Which of 9 crystals that contain antimony has a Fermi velocity of 11.71 ×10⁵ m/s, within 0.20 ×10⁵ m/s? The Fermi velocity is calculated for one candidate at a time, with LDA (VWN) in FLEUR. Structural relaxation was carried out beforehand, with r2SCAN. The mean atomic mass is already known for each candidate and is listed below.

```
candidate              mean atomic mass (u)
PdSb (NiAs type)                        114
GaSb (I-4m2)                             96
GaInSb2 (P4/mmm)                        107
GaSb (rock salt)                         96
Cu2SnSb (Cmmm)                           92
InNiSb (half-Heusler)                    98
Rh2Sb (antifluorite)                    109
BSbP2 (P3m1)                             49
InAuSb2 (P3m1)                          139
```

For crystals that contain antimony, earlier results indicate that a higher mean atomic mass mostly goes with a lower Fermi velocity, and the choice of candidates is guided by this.

Starting with GaSb (rock salt), the Fermi velocity is found to be 11.48 ×10⁵ m/s. The value is below the target, which points to a lower mean atomic mass. Accordingly, Cu2SnSb (mean atomic mass 92 u) is calculated and gives 10.19 ×10⁵ m/s. The result for Cu2SnSb moved away from the target, against the rule of thumb, so the mean atomic mass is not all that counts. The search continues. Since the value lies below the target, BSbP2 follows, with its lower mean atomic mass of 49 u. It yields 11.75 ×10⁵ m/s. This crystal is therefore the one that was sought, and the search ends here.